Here's a search through 10 strontium-doped crystals for a substitution energy of 3.456 eV (tolerance 0.100 eV). Each substitution energy is a SevenNet-0 calculation in SevenNet 0.13.0, done one candidate at a time.

For each candidate, the change in volume per atom is already available from earlier calculations:

```
candidate	crystal structure	defect	change in volume (%)
BaZr2PbO6	Pmm2	Sr-doped, cell of 40 atoms	-0.5
CaCuO2	P4/mmm	Sr-doped, cell of 32 atoms	1.7
Sc2Si2O7	C2/m	Sr-doped, cell of 33 atoms	3.8
KMgP	P4/nmm	Sr-doped, cell of 24 atoms	-0.5
YMgAg	P-62m	Sr-doped, cell of 27 atoms	1.8
YTaO4	P2/c	Sr-doped, cell of 24 atoms	5.3
La3Y	P6_3/mmc	Sr-doped, cell of 24 atoms	2.1
BaO2	I4/mmm	Sr-doped, cell of 24 atoms	-1.9
BaSnO3	cubic perovskite	Sr-doped, cell of 40 atoms	-0.7
LiZnSb	Pmmn	Sr-doped, +0.5% biaxial strain in the (100) plane, cell of 24 atoms	3.5
```

For strontium-doped crystals, earlier results suggest that those with a larger change in volume per atom mostly have a higher substitution energy too. That helps narrow down which candidate to try. The first calculation is for Sr-doped KMgP. It gives -0.743 eV. Too low means going to a larger change in volume per atom. For Sr-doped YTaO4 (change in volume per atom 5.3 %) the result is 3.447 eV. It's within the tolerance, so this is the one. Total: two runs.